## Locating a desired mean nearest-neighbour distance among crystals that contain silicon

The aim was to identify which of 15 crystals that contain silicon had a mean nearest-neighbour distance of 2.46 Å within 0.03 Å. Candidates were calculated one after the other with LDA in SIESTA 5.4.2. For all candidates, the mean atomic mass was available beforehand and is listed below.

```
candidate   structure  mean atomic mass (u)
Si3Ge            P3m1                 39.22
Mg4HfSiO8       F-43m                 30.84
Si3Ge2C3         Fmm2                 33.19
Ti3TaSi8         C222                 45.77
IrSi             Pnma                110.15
HfSiO4          F-43m                 45.10
Co3PtSi4           R3                 60.53
GeSiC2          P-6m2                 31.18
MgSiN2           P3m1                 20.10
HfCoNiSi2        Cccm                 70.46
Hf2MoSi6       I4/mmm                 69.05
HfSiGe2O8        Pmmm                 39.99
CoPd2PtSi4         Pm                 72.40
Hf3TiAlSi3         Pm                 86.82
SiS2         P6_3/mmc                 30.74
```

The selection relied on a trend observed earlier for crystals that contain silicon: where the mean atomic mass was higher, the mean nearest-neighbour distance was mostly larger as well.

We began with MgSiN2, which gave 1.78 Å. The result fell short of the target, so a candidate with a higher mean atomic mass was calculated next. For CoPd2PtSi4, with 72.40 u, the result was 2.34 Å. Drawing a straight line through the last two results gave an estimated mean atomic mass of about 83.61 u. The closest remaining candidate was Hf3TiAlSi3, with 86.82 u, which gave 2.53 Å. The search terminated after three runs without identifying the wanted crystal. Its mean atomic mass was constrained by the results and the guiding rule to lie between 72.40 u and 86.82 u, yet the untried candidates all lay outside this range. The result closest to it was 2.53 Å, obtained for Hf3TiAlSi3.